### Finding the biaxial strain in the (001) plane at which LaAlO3 (cubic perovskite) has the desired volume per atom

Calculations with PET-OMat-S, run in UPET, are used to find the biaxial strain in the (001) plane that gives LaAlO3 (cubic perovskite) a volume per atom of 11.20 Å³ within 0.01 Å³. Calculations are possible at -0.5, 0, +0.5 and +1 % and at no other settings.

The initial run at -0.5 % gives a value of 10.99 Å³.
As stretching a crystal usually gives it more volume, and the present result is too low, the setting 0 % lies on the appropriate side. Its run gives 11.06 Å³.
By a linear estimate from the last two runs, the target lies near +1.00 %. The closest available setting, +1 %, gives 11.20 Å³.
This value meets the tolerance, and no further runs are needed.